# Search among crystals of space group P3m1 for a target transverse speed of sound

Which of 12 crystals of space group P3m1 has a transverse speed of sound of 1.93 km/s, within 0.07 km/s? Candidates are run in turn with PBEsol in VASP. For each candidate, the mean nearest-neighbour distance from earlier calculations is as follows.

\begin{tabular}{lr}
\hline
candidate & mean nearest-neighbour distance (Å) \\
\hline
AlGa2N3 & 1.9200 \\
AlGa2Sb3 & 2.6518 \\
TiNbB & 2.2160 \\
LaYS3 & 2.7604 \\
AlGa2P3 & 2.3575 \\
AlInP2 & 2.4118 \\
ScAlP2 & 2.4118 \\
Zn2Cd2TeSe3 & 2.5303 \\
Mg2HgS3 & 2.4630 \\
Ta3NbN2 & 2.1553 \\
YAgS2 & 2.5286 \\
GaIn5As3P3 & 2.5409 \\
\hline
\end{tabular}

The choice of candidates follows a trend seen earlier for crystals of space group P3m1. Where the mean nearest-neighbour distance is larger, the transverse speed of sound is mostly lower.

First candidate: Mg2HgS3. Calculated transverse speed of sound: 2.04 km/s.

The value exceeds the target. Next is YAgS2, which has a larger mean nearest-neighbour distance (2.5286 Å). Result: 1.97 km/s.

This is the crystal that was looked for, and the search ends.